The question here is which biaxial strain in the (0001) plane gives Cd2Hg2Te3Se (R3m) a mean nearest-neighbour distance of 2.723 Å, within 0.001 Å, and we settled it with Stillinger-Weber calculations in LAMMPS. Calculations are available only at -0.75, 0, +0.75 and +1.5 %, so the answer is limited to these settings.

We started at 0 %, which gives 2.732 Å.

The value so far is too high, and since stretching a crystal usually moves its atoms apart, the next run moved to -0.75 %, which gave 2.724 Å.

With this the target of 2.723 Å is met within the tolerance, and the search is complete.